At which pressure does the minimum optical phonon frequency of Si2N2O (Cmc2_1) reach 212.68 cm⁻¹, within 0.90 cm⁻¹? Calculations with PBE in VASP 6.6.1 are used to answer this question. Within this study, a crystal can be computed at 0, 5, 10 and 15 GPa only.

The search begins at 0 GPa, where the result is 174.90 cm⁻¹. The search began at the very edge of the available settings, and that first result fell short. The next step was therefore 10 GPa, and it produced 212.42 cm⁻¹. The result falls within the tolerance, which concludes the search.